At what biaxial strain in the (010) plane does the density of TaNbO4 (P2_1/c) come to 7.82 g/cm³, within 0.01 g/cm³? Calculations with PBE in VASP answer this. The available settings are limited to -1.5, -1, -0.5 and 0 %.

We start at 0 % and get 7.80 g/cm³. Our current value is too low, and stretching a crystal usually lowers its density. The search therefore moves to -1 %, which gives 7.86 g/cm³. The last two runs, joined by a straight line, put the target at roughly -0.33 %. At -0.5 %, the closest setting to that, the result is 7.82 g/cm³. This is close enough to the target, and no further runs are needed.